This search asks which of 12 crystals of three elements has a Debye temperature of 367 K to within 20 K. Candidates are calculated one by one with PET-OMAD-S, using UPET 0.3.1. The table below lists the mean nearest-neighbour distance of each candidate, taken from earlier calculations.

```
candidate             mean nearest-neighbour distance (Å)
PbClF (P4/nmm)                                     2.7036
Mo6SbSe8 (R-3)                                     2.5389
LiGaC (half-Heusler)                               2.1384
Rh2SbSe8 (P-1)                                     2.4968
WMo2O9 (Cmmm)                                      1.8986
TaNbIr6 (P-6m2)                                    2.7211
Ta2Nb3P5 (R-3m)                                    2.4762
Y3ScS4 (Pm-3m)                                     2.6971
PbSnS2 (R-3m)                                      2.8922
NaLi3H4 (Pm-3m)                                    2.1296
Ca3CdF8 (Pm-3m)                                    2.3438
Zr4C3O (Cmmm)                                      2.2970
```

Earlier work on crystals of three elements shows that their Debye temperatures mostly fall as their mean nearest-neighbour distances grow, so the mean nearest-neighbour distance of a candidate is a fair guide to its Debye temperature.

The search begins with Mo6SbSe8. Its calculated Debye temperature is 265 K. Since the value is too low, we move to Zr4C3O, which has a smaller mean nearest-neighbour distance (2.2970 Å). The result is 627 K. A straight line through the last two points reaches the target at a mean nearest-neighbour distance near 2.4707 Å. The best match left is Ta2Nb3P5, with a mean nearest-neighbour distance of 2.4762 Å, which gives 379 K. This is the crystal we were after, which ends the search after three runs.